Matching a required minimum optical phonon frequency within crystals of space group P2_1/c

This memo covers a search through 14 crystals of space group P2_1/c for a minimum optical phonon frequency of 108 cm⁻¹, with a tolerance of 3 cm⁻¹. I run PBEsol calculations in the unnamed plane-wave code on one candidate at a time. I collected the bulk modulus of the candidates from earlier calculations in the following table.

```
candidate,bulk modulus (GPa)
ZrHfO4,215.97
La2YScO6,155.74
HfO2,196.38
Ca2GeO4,74.10
La2ScGaO6,171.16
ZnP4,68.47
TiO2,196.77
HfSe2,57.52
ZrO2,182.06
IrSnSe,134.87
GeSnO4,231.05
BeInN,81.59
La2ScInO6,161.02
BeAgN,117.16
```

Earlier results for crystals of space group P2_1/c show that those with a higher bulk modulus mostly have a higher minimum optical phonon frequency. I used this to guide the choice.

For TiO2, the first candidate, I get 137 cm⁻¹.

The value lies above the target, which points to a lower bulk modulus. The next candidate is IrSnSe, with 134.87 GPa, and it yields 81 cm⁻¹.

From the last two runs, a straight line reaches the target at a bulk modulus of about 164.71 GPa. I took La2ScInO6 (161.02 GPa), the nearest one left, and got 81 cm⁻¹.

Since the result is below the target, I picked a crystal with a higher bulk modulus: HfO2, at 196.38 GPa. It gives 116 cm⁻¹.

Linear estimate from the last two results: a bulk modulus of about 188.30 GPa. Nearest remaining candidate: ZrO2, with 182.06 GPa. Result: 107 cm⁻¹.

That is within tolerance of the target, so this is the crystal the search was for.